The aim is to find which of 9 crystals with the cubic perovskite structure has a lattice parameter a of 3.869 Å, within 0.010 Å. The lattice parameter a is calculated for one candidate at a time with PBE in the unnamed plane-wave code. The mean atomic mass is already known for every candidate and is listed below.

| candidate | mean atomic mass (u) |
|---|---|
| PbSbO3 | 75.4 |
| CaSbO3 | 42.0 |
| HfGeO3 | 59.8 |
| SrRuO3 | 47.3 |
| TaAgO3 | 67.4 |
| BaLiF3 | 40.3 |
| YTiO3 | 37.0 |
| TiGaO3 | 33.1 |
| ScAlO3 | 24.0 |

In earlier results for crystals with the cubic perovskite structure, the mean atomic mass and the lattice parameter a mostly rise together: a higher mean atomic mass comes with a larger lattice parameter a. This is used to select candidates. The search starts with ScAlO3, which gives 3.644 Å. To bring the value up, SrRuO3 is calculated next, with a higher mean atomic mass of 47.3 u. It yields 3.963 Å. Joining the two most recent results by a straight line indicates a mean atomic mass of about 40.4 u. Among those left, BaLiF3 (40.3 u) lies nearest and gives 4.036 Å. Contrary to the expected trend, BaLiF3 moved the value away from the target. The mean atomic mass is therefore not the only factor, and the search goes on. To bring the value down, TiGaO3 is calculated next, with a lower mean atomic mass of 33.1 u. It yields 3.873 Å. This is within the tolerance. The search ends after four runs with this crystal.